# Finding the pressure that gives Sr2HfTiO6 (P4/mmm) the wanted band gap

The question here is at which pressure the band gap of Sr2HfTiO6 (P4/mmm) reaches 2.29 eV, within 0.01 eV. I answer it with calculations using r2SCAN in GPAW. All structures had first been relaxed using PBE. The calculations can be set up at 0, 1.5, 3, 4.5 and 6 GPa, and at no other settings.

The run at 1.5 GPa comes out at 2.23 eV. That is too low. With one run it is not yet clear which way to go, so a second run is made at 4.5 GPa. It gives 2.29 eV. The target of 2.29 eV is now met within the tolerance, so the search ends after two runs.